The study searches 13 crystals of four elements for one with a Debye temperature of 767.3 K, within 20.0 K. We compute the Debye temperature for one candidate after another, using PBEsol in the unnamed code. The table below lists the volume per atom of every candidate from earlier calculations.

```
candidate    structure  volume per atom (Å³)
WMoSiN            Pmm2                12.592
TiNbMo2N4         P3m1                 9.920
YSc3InN5          Imm2                12.080
ZrHfTi2N2         Amm2                13.697
AlGa3In2As6       C222                24.421
HfTiPC            P3m1                13.617
YScSi2O7            C2                12.092
ZnCd2C3N6         C2/m                12.118
Cd5TeSeS3          R3m                27.101
Ti2MoCN2          I4mm                 9.670
TaVCN            P-6m2                11.388
Y3ScPt4Bi4       P-43m                23.974
ScAl2GaN4           Pm                11.579
```

The search draws on earlier results for crystals of four elements, in which the Debye temperature is mostly lower where the volume per atom is larger.

1. We begin with WMoSiN, which gives 439.7 K.
2. Since the value lies below the target, we choose a smaller volume per atom and calculate Ti2MoCN2 (9.670 Å³), which gives 766.9 K.

It is the crystal the search is after, so no further candidate is checked.